Aim: to find the biaxial strain in the (001) plane at which the in-plane stress of Cs4As3Cl3 (Cm) reaches 0.151 GPa, within 0.030 GPa. Method: r2SCAN calculations in VASP. The protocol allows calculations at -2, -1, +1 and +2 % and at no intermediate or further settings.

The first run is made at +2 % and gives 0.235 GPa. At this stage the result is too high, and more stretching needs more tensile stress. Setting +1 % is therefore run next. It gives 0.134 GPa. With this result inside the tolerance, the search is concluded. Interpolated between neighbouring runs, exactly 0.151 GPa falls at about +1.17 %.